### Finding the share of Rh replaced by Cu that gives Rh (fcc) a chosen bulk modulus

I want to find the share of Rh replaced by Cu at which Rh (fcc) has a bulk modulus of 254 GPa, within 7 GPa. For this I use PBEsol in VASP. The runs I have available cover 0, 25, 50, 75 and 100 % and nothing in between.

Starting at 75 %, I find 192 GPa. So far the result is too low, but one point alone does not show the direction. At 50 % I obtain 220 GPa. From a straight line through the two latest points I estimate about 20 %. So I run at 25 %, the nearest setting available, and find 255 GPa. The result lies within the tolerance of the target, so I am done after three runs.